Among 11 crystals that contain antimony, one with a Fermi velocity of 11.84 ×10⁵ m/s within 0.30 ×10⁵ m/s is sought. The calculations use LDA in FLEUR, one candidate at a time. All structures come from an earlier relaxation with r2SCAN.

Below, each candidate is listed with its known mean atomic mass.

```
candidate	structure	mean atomic mass (u)
Al2SbAs	P4/mmm	63
InSb	I-4m2	118
GaSb	I-4m2	96
InAlSb2	C222	96
NiCuPdSb	Pmmm	88
CoSb	NiAs type	90
AlSbAs2	P-4m2	75
NiAuSnSb	P3m1	124
InBSb2	C222	92
MgCuSb	half-Heusler	70
Cr2SbTe	P-6m2	88
```

For crystals that contain antimony, earlier results indicate that Fermi velocity is mostly higher where mean atomic mass is higher. The search uses this to pick candidates.

The first candidate is InAlSb2, with a Fermi velocity of 9.93 ×10⁵ m/s. The value lies below the target. A candidate with a higher mean atomic mass is needed. InSb, at 118 u, gives 11.67 ×10⁵ m/s. Being within the tolerance, this crystal concludes the search.